I want the minimum direct gap of NaAg2IBr2 (P3m1) to come to 1.575 eV, within 0.008 eV, and I search for the biaxial strain in the (11-20) plane that achieves this with PBE calculations in SIESTA. The crystal structures come from an earlier relaxation with PBEsol. For this exercise, runs are possible at 0, +1, +2 and +3 % only.

I start at 0 % and get 1.625 eV. Too high on the first run, at a setting that cannot be pushed further: so the remaining candidates all lie on one side. The next run uses +2 % and gives 1.518 eV. According to a linear estimate from the last two runs, about +0.9 % should hit the target. The nearest available choice is +1 %. It yields 1.571 eV. That is within the tolerance, which ends the search.